Problem: at which biaxial strain in the (10-10) plane does the Fermi velocity of Ru (hcp) reach 6.76 ×10⁵ m/s, to within 0.02 ×10⁵ m/s? This is answered by calculations with PBE in PySCF. Before these calculations, the structures were relaxed with r2SCAN. Calculations can only be run at the following settings: 0, +0.75, +1.5 and +2.25 %.

The first run, at 0 %, gives 6.96 ×10⁵ m/s. The first run, at the outermost setting, gave a value that is too high. With that, the search can only move in one direction. Next comes +1.5 %, with a result of 6.76 ×10⁵ m/s. That lies within the tolerance, and the search is complete after two runs.